The question here is which pressure gives ScBP2 (P-3m1) a volume per atom of 14.29 Å³, within 0.04 Å³. It is answered by a series of MACE-MPA-0 calculations in MACE. Calculations are available only at the settings 0, 2.5, 5 and 7.5 GPa.

Starting at 0 GPa, the calculation produces 15.05 Å³.

The value so far is too high. Since pressure lowers the volume per atom, the next run used 5 GPa, which gave 14.51 Å³.

A straight line fitted to the previous two runs crosses the target at about 7.0 GPa. The next calculation uses the closest available setting, 7.5 GPa, and yields 14.27 Å³.

This meets the target of 14.29 Å³ within the tolerance, and the search concludes after three runs.